Searching aluminium-doped crystals for a target substitution energy

For 12 aluminium-doped crystals, a substitution energy of 0.69 eV is sought, within 0.08 eV. One candidate at a time is calculated, using PBEsol in GPAW. Earlier calculations give the following values of change in volume per atom for the candidates.

\begin{tabular}{lrrr}
\hline
candidate & crystal structure & defect & change in volume (\%) \\
\hline
SiGeSn & P3m1 & Al-doped, cell of 24 atoms & 0.09 \\
Ga2Pt & antifluorite & Al-doped, cell of 24 atoms & -0.12 \\
SiGe3 & P6\_3mc & Al-doped, −1.6\% biaxial strain in the (0001) plane, cell of 32 atoms & 0.60 \\
GaN & Cmc2\_1 & Al-doped, +1.2\% biaxial strain in the (11-20) plane, cell of 32 atoms & -0.42 \\
Zn3Cd3SeS5 & Cm & Al-doped, cell of 24 atoms & 1.83 \\
Si9Ge7 & Pm & Al-doped, cell of 32 atoms & 0.76 \\
TiSi4C5 & Cm & Al-doped, cell of 30 atoms & 1.08 \\
Rh2Bi & antifluorite & Al-doped, cell of 24 atoms & -2.47 \\
SiGeO4 & Cmmm & Al-doped, cell of 24 atoms & 1.85 \\
Si5Ge3 & P3m1 & Al-doped, cell of 32 atoms & 0.32 \\
In2HgSe4 & I-4 & Al-doped, cell of 35 atoms & -0.06 \\
Cd2SeS & P3m1 & Al-doped, cell of 36 atoms & -0.45 \\
\hline
\end{tabular}

Among aluminium-doped crystals, a larger change in volume per atom has mostly been found together with a higher substitution energy. The choice of candidates is guided by this.

The search begins with Al-doped TiSi4C5. It gives 1.66 eV. This is too high. So a crystal with a smaller change in volume per atom is taken next: Al-doped Ga2Pt, with -0.12 %. It gives -0.41 eV. The last two results are joined by a straight line. It meets the target near a change in volume per atom of 0.52 %. So Al-doped SiGe3 is taken, at 0.60 %, and gives 0.49 eV. By a linear estimate, a change in volume per atom of about 0.76 % is needed. The closest remaining candidate is Al-doped Si9Ge7 (0.76 %). The result is 0.65 eV. With this crystal, the search is complete after four runs.